## Screening sheets that contain tellurium by interlayer binding energy

The task is to find which of 10 sheets that contain tellurium comes to an interlayer binding energy of 0.2353 J/m², allowing 0.0100 J/m². The candidates are calculated with LDA in GPAW 26.7.0, one at a time. The following table shows the layer spacing of the candidates, which is known from earlier calculations.

```
candidate                     form  layer spacing (Å)
WTeS            parallel, S over W              6.413
Sb2TeSe2   turned 180°, Se over Se              9.618
WTeSe      turned 180°, Se over Te              7.386
MoTe2      turned 180°, Te over Mo              6.850
B2TeC       turned 180°, B over Te              6.039
BiAsTeSe2     parallel, Te over Bi              9.643
Bi2Te2Se   turned 180°, Te over Te             10.912
HfTeS          parallel, Te over S              6.854
GaInTe2    turned 180°, Te over In              8.460
CoTe2         parallel, Te over Co              5.787
```

For sheets that contain tellurium, previous calculations suggest that a larger layer spacing usually goes together with a smaller value of the interlayer binding energy. The search made use of this trend.

CoTe2 is calculated first, with a result of 0.4948 J/m². Since the result is above the target, a crystal with a larger layer spacing is chosen next. This is Sb2TeSe2, whose layer spacing is 9.618 Å, and it gives 0.2636 J/m². A straight line through the two latest results points to a layer spacing near 10.087 Å. The remaining candidate closest to this is BiAsTeSe2 (9.643 Å). The calculation yields 0.2334 J/m². BiAsTeSe2 meets the target with 0.2334 J/m², after three runs.